The task is to pick out, from 11 crystals that contain aluminium, one with a phonon-limited electron mobility at 300 K of 12874 cm²/(V s) within 40 cm²/(V s). The candidates are calculated singly with r2SCAN in VASP 6.6.1. Mobilities combine HSE06 bands (VASP) with GGA electron–phonon couplings (Quantum ESPRESSO).

From previous calculations we know the effective electron mass for every candidate. Here they are:

| candidate | structure | electron mass (mₑ) |
|---|---|---|
| Al2PN | Pmc2_1 | 0.263 |
| ScAlN2 | C2/m | 0.385 |
| ZnAlAsSe | R3m | 0.143 |
| AlGa2InP4 | Amm2 | 0.206 |
| AlAgO2 | P6_3/mmc | 0.519 |
| AlGa2P3 | P3m1 | 0.378 |
| Al2TeC | I-42d | 0.294 |
| Al4SbP3 | Amm2 | 0.298 |
| Al2GaBiAs2 | I-4m2 | 0.054 |
| AlAuS2 | R-3m | 0.319 |
| Al2Se2S | Cm | 0.399 |

For crystals that contain aluminium, past results suggest that a lower phonon-limited electron mobility at 300 K usually comes with a larger effective electron mass. We pick candidates with that in mind.

The first candidate is ZnAlAsSe, and it gives 1045 cm²/(V s). The value is too low, so we went for Al2GaBiAs2, which has a smaller effective electron mass of 0.054 mₑ. It gives 12867 cm²/(V s). The target of 12874 cm²/(V s) is met by Al2GaBiAs2, at 12867 cm²/(V s), and we stop there after two runs.